Target: a mean nearest-neighbour distance of 2.4996 Å (within 0.0020 Å) for Mn3CoNi4 (Cmmm). The biaxial strain in the (001) plane is varied and each setting is calculated with PBE in VASP. Calculations are available only at -1.6, -0.8, 0, +0.8 and +1.6 %.

At +0.8 %, the starting point, the result is 2.5181 Å.

The value so far is too high. Since stretching a crystal usually moves its atoms apart, the next run uses -0.8 %, which gives 2.5002 Å.

The result meets the target of 2.4996 Å within the tolerance. The search is complete.